This example shows how to search for the strain along [111] under uniaxial stress that brings the phonon-limited electron mobility at 300 K along the stress of AlAs (zinc blende) to 426.9 cm²/(V s), within 3.0 cm²/(V s). Each run is a PBEsol calculation in Quantum ESPRESSO 7.5. For the mobility, the bands were fitted to HSE06 in VASP, and the electron–phonon couplings come from a GGA in Quantum ESPRESSO. You cannot pick any setting you like, though. A run can be carried out at -1, -0.5, 0, +0.5 and +1 % only.

Our first calculation is at 0 %. The result is 461.8 cm²/(V s). Too high, then. One run alone does not show the direction, so we also run at +0.5 %, which gives 477.2 cm²/(V s). If we draw a straight line through the last two results, it meets the target at roughly −1.13 %. We therefore run at −1 %, the closest available setting, and get 428.2 cm²/(V s). That falls within the tolerance, and the search is complete.